The task is to find, among 12 films with (11-20) faces, one whose ionisation energy is 7.746 eV to within 0.100 eV. Each candidate is calculated in turn with PBEsol in GPAW. The atomic positions and cell shapes come from an earlier relaxation with LDA. The table below lists the band gap for each candidate, taken from earlier calculations.

```
candidate,crystal structure,film,band gap (eV)
NaYF4(11-20),–,"8 Å, Y at the surface",6.16
Al2AsP(11-20),P3m1,9.8 Å,1.63
HfSiC2(11-20),P3m1,10.0 Å,1.35
CsICl2(11-20),R-3m,15.0 Å,2.06
InCuPI(11-20),R3m,10.3 Å,0.89
LiZnSb(11-20),P6_3mc,4.3 Å,0.95
GaAlP2(11-20),P3m1,9.6 Å,1.61
MnCdTe2(11-20),P-3m1,4.1 Å,0.46
Ga2AsP(11-20),R3m,7.8 Å,1.00
Cd2TeS(11-20),P3m1,8.6 Å,1.58
CdPbTeSe(11-20),R3m,8.5 Å,0.91
Na2YTlF8(11-20),–,"8 Å, Tl at the surface",3.60
```

We can be guided by a trend seen before in films with (11-20) faces: those with a larger band gap mostly have a higher ionisation energy.

Our first choice is MnCdTe2(11-20), which gives 4.978 eV. Too low. We therefore choose Na2YTlF8(11-20), whose band gap is larger (3.60 eV), and find 7.753 eV. Since this crystal meets the target, the search is finished after two runs.